### A target density among crystals of space group P-6m2

Let's search 11 crystals of space group P-6m2 for one whose density comes to 9.66 g/cm³, within 0.20 g/cm³, calculating one candidate at a time with LDA in SIESTA.

What we have to start with is the mean atomic mass of each one:

\begin{tabular}{lr}
\hline
candidate & mean atomic mass (u) \\
\hline
GaTlTeSe & 120.17 \\
VReTe2S2 & 92.75 \\
ZnHgS2 & 82.52 \\
SiSnN2 & 43.70 \\
NaGaTeSe & 74.82 \\
Al5CuAu4 & 98.63 \\
WPI & 113.90 \\
PtRu3 & 124.57 \\
MnFe3 & 55.62 \\
ZnPbS2 & 84.17 \\
BePbN2 & 61.06 \\
\hline
\end{tabular}

Here is what guides the choice: among crystals of space group P-6m2, a higher mean atomic mass mostly goes with a higher density, going by earlier results.

Our first calculation is for SiSnN2, which comes to 5.18 g/cm³.

The result lies below the target. The next candidate therefore has a higher mean atomic mass, namely ZnHgS2 at 82.52 u, and gives 6.35 g/cm³.

This undershoots. The search turns to WPI, whose mean atomic mass is higher at 113.90 u. The result is 9.63 g/cm³.

This is the crystal that meets 9.66 g/cm³, and we stop.